GaAlAs2 (P3m1): finding the thickness of a film with (11-20) faces that gives the wanted mean nearest-neighbour distance

At what thickness of a film with (11-20) faces does the mean nearest-neighbour distance of GaAlAs2 (P3m1) come to 2.3955 Å within 0.0020 Å? I determined this with PBEsol calculations in the unnamed code. The available runs cover 4, 8, 12 and 16 Å and nothing in between.

I start at 8 Å and get 2.4233 Å.

Since the result is too high and one point gives no direction, I add a run at 4 Å. It gives 2.3952 Å. That is within the tolerance, so I ended the search here after two runs.